We look for the strain along [100] under uniaxial stress that brings the transverse strain of AlAgSe2 (I-42d) to 0.8 %, with a tolerance of 0.1 %, using r2SCAN+D4 calculations in the unnamed plane-wave code. The runs are restricted to -2, -1, +1 and +2 %, and no other settings can be used.

A first run at -1 % yields 0.4 %.

Our value is too low. It is known that a crystal that is stretched in one direction usually shrinks across it, so the search continues with -2 %. This gives 0.8 %. With 0.8 % at -2 %, the target is met, after two runs in all.